Task: find the biaxial strain in the (110) plane at which the in-plane stress of Si5GeN8 (I-4) reaches -5.6 GPa, within 1.0 GPa. Calculations use r2SCAN in VASP. Runs can only be made at the following settings: -2, -1, +1 and +2 %.

A first run at -2 % gives a value of -12.2 GPa. Status: the value is too low. It is known that more stretching needs more tensile stress. Setting +1 % lies on the side this indicates, and its result is 5.6 GPa. Fitting a straight line to the last two results puts the target near -0.9 %. A run at -1 %, the nearest available setting, yields -5.9 GPa. That meets the target of -5.6 GPa within the set tolerance, so no further runs are needed.